## Tuning the uniaxial stress of Cu3AuSn4 (P-3m1) through the strain along [11-20] under uniaxial stress

I wanted to find the strain along [11-20] under uniaxial stress at which Cu3AuSn4 (P-3m1) has a uniaxial stress of 0.538 GPa (tolerance 0.060 GPa), so I ran VASP with PBEsol at several settings. Of all the settings, only -1, -0.5, +0.5 and +1 % are open to me for runs.

I began with -0.5 %, which gave -0.291 GPa.
The value so far was too low. Since more stretching needs more tensile stress, I knew which side to go to, and the next run at +0.5 % gave 0.262 GPa.
From a linear estimate based on the last two results, the target should lie near +1.00 %. I ran the closest available setting, +1 %, and got 0.554 GPa.
This meets the target of 0.538 GPa within the tolerance, and I ended the search after three runs.